Worked example: tuning the in-plane stress of AlCu2Ag2 (Immm) through the biaxial strain in the (100) plane

The task in this exercise is to find the biaxial strain in the (100) plane that brings the in-plane stress of AlCu2Ag2 (Immm) to −4.190 GPa, to within 0.400 GPa, using EAM as implemented in LAMMPS. Calculations are available only at the following settings: -2.4, -1.2, +1.2 and +2.4 %.

At +1.2 %, the first result is 2.124 GPa. Recall that more stretching needs more tensile stress. The value so far being too high, the next run takes −2.4 %, and the result is −4.243 GPa. This is within the tolerance, so the search ends. Between the runs, an interpolation puts exactly −4.190 GPa at roughly −2.37 %.